We want the biaxial strain in the (010) plane at which the mean nearest-neighbour distance of PdPt3Si3Ge (Pm) comes to 2.4311 Å, give or take 0.0005 Å. Calculations with PBEsol in GPAW 26.7.0 should tell us. The choice is restricted to the settings we can actually run, which are -0.5, 0, +0.5 and +1 %.

Our first run is at +1 %. It comes out at 2.4416 Å. So far the result is too high. We know that stretching a crystal usually moves its atoms apart, so that points to +0.5 % as the next setting. It gives 2.4381 Å.

A straight line through the last two runs reaches the target at about -0.50 %. The nearest available setting is -0.5 %, which gives 2.4313 Å. Good enough: it is inside the tolerance band around 2.4311 Å, so no further runs are needed.